# The biaxial strain in the (0001) plane that gives GaAsO4 (P3_121) a chosen strain normal to the plane

At what biaxial strain in the (0001) plane does GaAsO4 (P3_121) have a strain normal to the plane of -0.6 %, within 0.1 %? PBE runs in VASP 6.6.1 are used to find out. At -2, -1, +1 and +2 % a run is possible, and at no other setting.

A first calculation at -1 % returns 0.5 %. The value so far is too high. Since a crystal that is stretched in a plane usually gets thinner across it, the next setting is +2 %. It gives -1.1 %. By a linear estimate, the target lies near +1.1 %. The next run uses the nearest setting, +1 %, and returns -0.5 %. With -0.5 %, the run at +1 % meets the target. This took three runs in all.